Finding the pressure that gives MnNi (CsCl type) the wanted mean nearest-neighbour distance

Here's the question: at which pressure does the mean nearest-neighbour distance of MnNi (CsCl type) reach 2.4429 Å, to within 0.0030 Å? We answer it with PBEsol calculations in Quantum ESPRESSO 7.5. The runs available to us cover 0, 5, 10 and 15 GPa, and nothing in between.

Our first run is at 0 GPa, and it returns 2.4833 Å. So far the result is too high. We know that pressure usually brings the atoms closer together. That points us to 5 GPa, which comes out at 2.4619 Å. Drawing a straight line through these two points, the target falls at roughly 9.4 GPa. We go to 10 GPa, the closest setting we can use, and get 2.4429 Å. That is within the tolerance, so we stop.